# Adjusting the biaxial strain in the (10-10) plane to reach a required volume per atom of ZnSiN2 (P3m1)

The question is at which biaxial strain in the (10-10) plane the volume per atom of ZnSiN2 (P3m1) reaches 10.32 Å³, within 0.02 Å³. This is answered by calculations with PBEsol in VASP. Only a fixed set of settings can be used for the runs, namely -1, 0, +1 and +2 %.

The first run, at 0 %, gives 10.45 Å³.

The value so far is too high. Since stretching a crystal usually gives it more volume, the next run uses -1 %, which gives 10.32 Å³. The target is reached at -1 %, where 10.32 Å³ is obtained. This took two runs.